The question was at which biaxial strain in the (110) plane the in-plane stress of NaTaSO2 (P4/mmm) would reach −2.850 GPa, within 0.500 GPa. Calculations with LDA in VASP were used to answer it. No settings other than -2, -1, +1 and +2 % could be used for the runs.

A first run was made at +2 %. It gave 5.062 GPa. The value obtained so far was too high. Since more stretching needs more tensile stress, the next run used −1 %, which gave −2.839 GPa. This result met the target of −2.850 GPa within the tolerance, which ended the search after two runs.